Calculations with MEAM in LAMMPS 22 Jul 2025 are used to find the biaxial strain in the (100) plane at which the mean nearest-neighbour distance of Si2C (C2/m) matches 1.8183 Å, with a tolerance of 0.0007 Å. Runs were possible at -2.4, -1.6, -0.8 and 0 % only, and the discussion below is confined to these settings.

A first run is made at 0 %, yielding 1.8235 Å. At −0.8 %, the calculation gives 1.8186 Å. This setting was selected because the preceding value was too high and because stretching a crystal usually moves its atoms apart. This lies within the tolerance, and the search therefore ends after two runs.